For In2O3 (R-3c), the share of In replaced by Ga is sought that gives a mean nearest-neighbour distance of 1.9505 Å to within 0.0090 Å. Each setting is evaluated with PBE in VASP 6.6.1. Runs can be carried out at 0, 25, 50, 75 and 100 %, and at no other settings.

The first run, at 75 %, gives 1.9778 Å.

The value is too high. Since one run alone does not indicate the direction, a second calculation follows at 100 %, yielding 1.9546 Å.

The result is close enough to the target value of 1.9505 Å, so the search ends after two runs.